The task is to find the biaxial strain in its plane at which GaInSe2 (single layer) has a minimum direct gap of 1.27 eV, within 0.02 eV. I use PBE calculations in GPAW 26.7.0 for it. The available runs cover -1.5, -0.75, 0, +0.75 and +1.5 %, with nothing in between.

At 0 %, the first run comes out at 1.52 eV. That is too high, and one run does not tell me which way to go, so I make a second run at -1.5 %. It gives 1.68 eV. Going by a straight line through the last two points, the target lies at about +2.34 %. So I take +1.5 %, the nearest setting, which gives 1.27 eV. That is within the tolerance, and the search stops here.